## Search over share of Rb replaced by Cs for the wanted mean nearest-neighbour distance of Rb3BrO (Pm-3m)

This part of the work searches over share of Rb replaced by Cs for Rb3BrO (Pm-3m) until its mean nearest-neighbour distance matches 3.064 Å to within 0.008 Å, using MACE-MPA-0 calculations in MACE. We can carry out the calculations at 0, 16.7, 50, 83.3 and 100 %, and at no other settings.

First up is the run at 100 %, which gives 3.168 Å. A value that is too high from the very end of the range narrows things down to one side. Our next run therefore used 83.3 %, and it returned 3.115 Å. Right direction, not far enough yet. Going on to 50 %, we get 3.060 Å. That result falls inside the tolerance, which completes the search. If we interpolate between the runs, a value of exactly 3.064 Å corresponds to about 52.4 %.